Which of 11 crystals of space group P4/mmm reaches a volume per atom of 17.6 Å³, within 0.8 Å³? To answer this, the volume per atom is calculated with PBEsol in VASP 6.6.1, one candidate after another.

For all candidates the mean atomic mass is known in advance, as the following table shows.

| candidate | mean atomic mass (u) |
|---|---|
| Ca2TiPbO6 | 43.12 |
| Sc2SN | 33.99 |
| Re6SiGeC2 | 124.20 |
| La6AlSb | 122.78 |
| LiAuCl2 | 68.70 |
| TiB | 29.34 |
| PbBi | 208.09 |
| Sc2PCl3 | 37.87 |
| Ti2CN | 30.44 |
| Sr2SbCl | 83.11 |
| LuMgNO | 57.32 |

For crystals of space group P4/mmm, earlier results indicate that a higher mean atomic mass mostly comes with a larger volume per atom. This relation is used to direct the search.

Starting with PbBi, the calculation gives a volume per atom of 30.4 Å³. With the value too high, the next choice is La6AlSb, which has a lower mean atomic mass of 122.78 u and gives 29.5 Å³. The result is too high, so a candidate with a lower mean atomic mass is needed, and Ca2TiPbO6, at 43.12 u, gives 13.1 Å³. A linear estimate from the two latest results gives a mean atomic mass of about 64.98 u for the target, and LiAuCl2, which at 68.70 u comes nearest among the remaining crystals, gives 17.6 Å³. This is accordingly the crystal that the search set out to find.